We calculate the band gap of 9 crystals that contain scandium one by one with PBE in Quantum ESPRESSO 7.5 until one lands within 0.10 eV of 2.65 eV. The table below lists the mean nearest-neighbour distance of each candidate from earlier calculations.

```
candidate            mean nearest-neighbour distance (Å)
RbScCdN2 (P-4m2)                                    2.41
MgScGaO4 (R3m)                                      1.99
LaYSc2O6 (R32)                                      2.13
Sc2Al3GaIn2O12 (R3)                                 1.95
ScZnInO4 (R3m)                                      2.05
YSc6InN8 (C2/m)                                     2.25
ScVSi2 (Pmn2_1)                                     2.49
YSc4Ga2InN8 (C222)                                  2.22
YScAl2N4 (Pm)                                       1.97
```

For crystals that contain scandium, earlier results link a larger mean nearest-neighbour distance to a smaller band gap in most cases, and the search follows this trend. We start with Sc2Al3GaIn2O12, which gives 3.32 eV. Above target. Next comes ScZnInO4, with a larger mean nearest-neighbour distance (2.05 Å), and the result is 1.75 eV. The linear estimate from the last two results points to a mean nearest-neighbour distance near 1.99 Å. We take MgScGaO4 (1.99 Å), the nearest of those left, and get 3.14 eV. The search ends without a match. The results so far and the search rule put the wanted crystal at a mean nearest-neighbour distance between 1.99 Å and 2.05 Å, but no untried candidate falls in that range. The closest result belongs to MgScGaO4, at 3.14 eV.